The aim is to find the shear strain between [100] and [001] at which the mean nearest-neighbour distance of ZnGeP2 (I-42d) reaches 2.3343 Å, within 0.0004 Å. This is determined by a series of r2SCAN calculations in the unnamed code. Within this study, a crystal can be evaluated at 0, +1.12, +2.25 and +3.38 % only.

The first run, at 0 %, gives 2.3402 Å.

The initial calculation was made at an extreme setting and produced a value above the target. This leaves only settings on one side, and the search proceeds to +1.12 %, for which the result is 2.3373 Å.

A linear estimate from the last two runs places the target near +2.3 %. The closest setting available is +2.25 %, which yields 2.3345 Å.

This agrees with the target of 2.3343 Å within the tolerance, and the search ends after three runs.

The following table summarises all runs in the sequence in which they were performed.

```
strain (%)  mean nearest-neighbour distance (Å)
0                                        2.3402
1.12                                     2.3373
2.25                                     2.3345
```